Let's find which strain along [010] under uniaxial stress brings the band gap of Li8SiGeO8 (Amm2) to 6.383 eV, within 0.008 eV. The calculations use HSE06@PBE in GPAW. Just so it's clear, the relaxation of the structures was done earlier, with PBEsol. The set of possible runs is limited to -1.6, -0.8, 0, +0.8 and +1.6 %.

At 0 %, the first calculation comes out at 6.497 eV. That's over the target, and a single run doesn't show the direction. So we try -1.6 %, and that gives 6.547 eV.

Wrong direction. So we switch to the other side and try +1.6 %, which gives 6.383 eV. That meets the target of 6.383 eV within the tolerance. The search took three runs in total.